### The pressure needed for a given density of Zn2GeSnO6 (R3)

Here I looked for the pressure that gives Zn2GeSnO6 (R3) a density of 6.63 g/cm³, allowing a deviation of 0.03 g/cm³. All runs used rigid-ion Morse in LAMMPS. Keep in mind that we can only run the calculations at 0, 4, 8, 12 and 16 GPa, so the answer has to be one of those settings.

Starting at 16 GPa, the value is 7.18 g/cm³.

The current result is too high, and pressure raises the density. Putting those two together, the next setting to try was 12 GPa. It gave 7.06 g/cm³.

Drawing a straight line through the last two results puts the target at roughly −2.3 GPa. The closest setting I could use is 0 GPa, and it gives 6.64 g/cm³.

That is within the tolerance, so the search stops here.